The volume per atom of Pt2SiGe (Pmc2_1) should come to 15.616 Å³, within 0.006 Å³. Calculations in VASP 6.6.1 with PBEsol show at which strain along [100] under uniaxial stress this happens. Runs are possible only at -1.6, -0.8, 0, +0.8 and +1.6 %.

At 0 %, the first result is 15.556 Å³. With the value too low, the search turns to +0.8 %, because stretching a crystal usually gives it more volume. The run gives 15.587 Å³.

By a straight line through the two latest runs, the target falls at about +1.55 %. The closest setting, +1.6 %, yields 15.615 Å³. With this result inside the tolerance, the search ends. It takes three runs in all.